For ZrPbSeO2 (P4/mmm), the pressure is varied until the change in volume per atom equals -2.64 % within 0.30 %. All runs use MACE-MPA-0 in MACE 0.3.16. No settings other than 2.5, 5, 7.5 and 10 GPa are available for runs.

At 7.5 GPa, the first result is -6.70 %. Too low. Since one run does not show which way to go, 10 GPa is tried next and gives -8.70 %.

A straight line through the two latest results meets the target at about 2.4 GPa. The setting 2.5 GPa is taken as nearest and gives -2.45 %. This is within the tolerance of the target, and the search ends.